We looked for the strain along [100] under uniaxial stress that brings the density of Cs2TaAgS4 (Fddd) to 4.468 g/cm³ (tolerance 0.005 g/cm³), calculating with PET-OMAD-S in UPET. The settings open to us are limited to -1.5, 0, +1.5 and +3 %.

Starting at 0 %, we obtain 4.507 g/cm³. The current value is too high. As stretching a crystal usually lowers its density, +3 % is the sensible next step, and it gives 4.435 g/cm³. Drawing a straight line through the last two results suggests about +1.6 %. The nearest setting we can use is +1.5 %, giving 4.471 g/cm³. That is within the tolerance of the target, so the search stops here.